Which of 10 films that contain silver has an ionisation energy of 7.47 eV, within 0.07 eV? To find out, we calculate the ionisation energy with HSE06 in the unnamed code, one candidate at a time.

For each candidate, the band gap is known from previous calculations. These values are collected here.

| candidate | crystal structure | film | band gap (eV) |
|---|---|---|---|
| Al2CuAgTe4(100) | I-42m | 12.1 Å | 1.383 |
| BaAgP(11-20) | P6_3/mmc | 4.4 Å | 1.159 |
| AlAgO2(10-10) | P6_3/mmc | 7.5 Å | 2.432 |
| Ag2SiSe3(100) | Cmc2_1 | 18.0 Å | 1.946 |
| Ag2SeO4(001) | Fddd | 9.4 Å | 2.658 |
| Mg2AlAgS4(100) | I-42m | 14.2 Å | 2.495 |
| Ag2SnTe2Se(010) | Cmc2_1 | 13.4 Å | 0.999 |
| AgSbS(100) | Pnma | 12.3 Å | 0.969 |
| CdAg2SiS4(100) | I-42m | 13.8 Å | 1.701 |
| GaAg2BS4(100) | I-4 | 5.5 Å | 2.583 |

To choose among the candidates, we relied on a trend seen in earlier results for films that contain silver: a larger band gap mostly goes with a higher ionisation energy. The first candidate is Mg2AlAgS4(100), and its ionisation energy comes out as 6.93 eV. This is too low, so we next take a crystal with a larger band gap: Ag2SeO4(001), whose band gap is 2.658 eV. It gives 7.49 eV. That matches the target of 7.47 eV, and so this crystal is the one sought. The search took two runs in total.